For B3BiO6 (C2), the biaxial strain in the (100) plane is sought that gives a minimum direct gap of 4.145 eV, with a tolerance of 0.005 eV. All runs use PBEsol in VASP 6.6.1. No relaxation was performed at this stage. The structures had already been relaxed with PBE. Calculations can be carried out at the following settings only: 0, +0.75, +1.5 and +2.25 %.

The first run is made at 0 % and gives 4.171 eV. The first run used an end setting of the range and its result was too high, so only settings on one side remain. The next is +0.75 %, which gives 4.144 eV.

This is within the tolerance, and the search ends. Interpolation between runs: exactly 4.145 eV at about +0.722 %.